# Band gap of BN (Fmm2) as a function of biaxial strain in the (010) plane

Problem: at which biaxial strain in the (010) plane does the band gap of BN (Fmm2) reach 3.08 eV, within 0.01 eV? Calculations with LDA in FLEUR answer this. Before these calculations, the structures were relaxed with rev-vdW-DF2. The calculations are restricted to the settings 0, +1.5, +3 and +4.5 %.

Starting at 0 % gives 3.24 eV.

The first run used a setting at one end of the range, and its value was too high. Only settings on one side remain, so the next run uses +3 %. It gives 3.08 eV. The result lies within the tolerance, and the search stops here, after two runs.